Here's a search through 9 crystals that contain barium for a band gap of 3.52 eV (tolerance 0.10 eV). Each band gap is an optB88-vdW calculation in CP2K 2026.2, done one candidate at a time. These are the volume per atom values from earlier calculations, one per candidate:

| candidate | volume per atom (Å³) |
|---|---|
| BaAgBi (P6_3/mmc) | 34.35 |
| Ba2HfO4 (I4/mmm) | 16.98 |
| BaSrLi2P2 (Imm2) | 24.13 |
| BaSrO2 (P4/mmm) | 19.67 |
| Ba2TiO4 (I4/mmm) | 15.75 |
| Ba2ZrO4 (I4/mmm) | 17.41 |
| BaSi (Cmcm) | 31.56 |
| Ba2ZrHfO6 (Fm-3m) | 14.86 |
| Ba2Bi2Te5 (P-3m1) | 40.55 |

Looking at earlier results for crystals that contain barium, those with a larger volume per atom tend to have a smaller band gap. I used that to pick candidates.

The first calculation is for Ba2ZrO4. It gives 3.14 eV.

The value falls short, so the search moves to a smaller volume per atom. Ba2ZrHfO6, with 14.86 Å³, comes out at 3.44 eV.

It's within the tolerance, so this is the one. Total: two runs.